At what strain along [100] under uniaxial stress is the mean nearest-neighbour distance of Ba2ScTaO6 (Pmm2) equal to 2.1701 Å, within 0.0010 Å? PBE calculations in CP2K give the answer. Runs are possible only at the following settings: -3, -1.5, 0, +1.5 and +3 %.

First run: +3 %, result 2.1731 Å.

The value so far is too high. Since stretching a crystal usually moves its atoms apart, the next setting is +1.5 %. It gives 2.1706 Å.

That result is close enough to 2.1701 Å. The search stops after two runs.